Screening crystals of three elements for a target longitudinal speed of sound

The goal is a crystal with a longitudinal speed of sound of 6.66 km/s, within 0.10 km/s, from a pool of 12 crystals of three elements. Calculations with PBEsol, run in VASP, check the candidates one by one.

The following table lists the volume per atom of the candidates, known from earlier calculations.

| candidate | structure | volume per atom (Å³) |
|---|---|---|
| NaYSe2 | R-3m | 24.924 |
| MgZnO2 | P-4m2 | 11.848 |
| YCo2Si2 | I4/mmm | 14.210 |
| ZnGa2Te4 | I-4 | 29.589 |
| AlGa4P5 | I-4m2 | 20.160 |
| Mg4TeS3 | P3m1 | 24.877 |
| NbSF2 | P4/mmm | 19.195 |
| TiTa2C3 | Immm | 10.639 |
| LiGaS2 | I-42d | 19.696 |
| TaInNi2 | Heusler | 14.185 |
| TaWN | P4/nmm | 12.287 |
| CoNiPt | I4mm | 12.117 |

A pattern from earlier results for crystals of three elements helps here: those whose volume per atom is larger mostly have a longitudinal speed of sound that is lower.

For LiGaS2, the first candidate, the result is 5.06 km/s.

Since the result is too low, the search turns to MgZnO2, whose volume per atom is smaller at 11.848 Å³. Its result is 6.66 km/s.

That matches the target of 6.66 km/s within the tolerance, so the search ends with this crystal.